**What biaxial strain in the (10-10) plane brings the band gap of Al5GaN6 (P31m) to a target value**

Using HSE06@PBE in GPAW, I searched for the biaxial strain in the (10-10) plane at which Al5GaN6 (P31m) has a band gap of 4.82 eV, within 0.03 eV. The crystal structures had been relaxed with PBEsol before these calculations. The available runs are at 0, +1, +2 and +3 %, and computing at any other setting was not possible.

First try: 0 %, which gives 5.13 eV. With the first run at the end of the range already too high, the search could only move one way. Running +1 % gave 5.03 eV. Based on a straight line through the previous two runs, about +3.1 % should do it. Running at +3 %, the nearest option, gives 4.60 eV. Drawing a straight line through the last two points puts the target near +2.0 %. At +2 %, the closest setting available, the result is 4.83 eV. With that, the target is met within tolerance and no further runs are needed.